Task: find the biaxial strain in the (0001) plane at which the in-plane stress of GeSnSe2 (R-3m) reaches -0.99 GPa within 0.09 GPa, using PBEsol calculations in GPAW. Only the settings -1, -0.5, +0.5 and +1 % are available for runs.

A first run at -0.5 % yields -0.48 GPa.

The current value is too high. As more stretching needs more tensile stress, -1 % is the setting to try next. It gives -0.96 GPa. This matches -0.99 GPa within the tolerance. The search ends after two runs.